The task: find the share of Ge replaced by Si at which Ti2TaPd3Ge3 (Amm2) has a lattice parameter c of 6.5129 Å, give or take 0.0070 Å. Each trial is an r2SCAN calculation run in GPAW. Keep in mind that results can be obtained for 0, 33.3, 66.7 and 100 % only, so those are the settings we can check.

The first run, at 66.7 %, gives 6.4995 Å.

Too low so far. To see which way the value moves, we make a second run at 100 %, which gives 6.4463 Å.

That moved us away from the target. We turn around and run 33.3 %, which gives 6.5370 Å.

The search ends without a match. The target of 6.5129 Å falls between 33.3 % and 66.7 %, two neighbouring settings, and neither is close enough. The better of them is 66.7 %, at 6.4995 Å. A straight line between their results crosses the target at about 55 %.